**Finding the strain along [111] under uniaxial stress that gives CdTe (zinc blende) a chosen band gap**

At what strain along [111] under uniaxial stress does the band gap of CdTe (zinc blende) come to 2.037 eV, within 0.005 eV? I answered this with PBE0 calculations in PySCF. Before these calculations, the structures were relaxed using a different method, PBEsol. The calculations were limited to the settings -3, -2, -1 and 0 %. Any answer therefore refers to one of these values rather than to a point in between.

At 0 %, the first calculation gives 2.137 eV. The first run used the setting at one end of the available range, and the value it gave was too high. This meant that only the settings on one side of it were left to try, so the next run used -2 %, which gave 2.072 eV. A straight line through the last two runs reaches the target at about -3.1 %. The nearest available setting is -3 %, which gives 2.039 eV. This is within the tolerance, so the search ended here.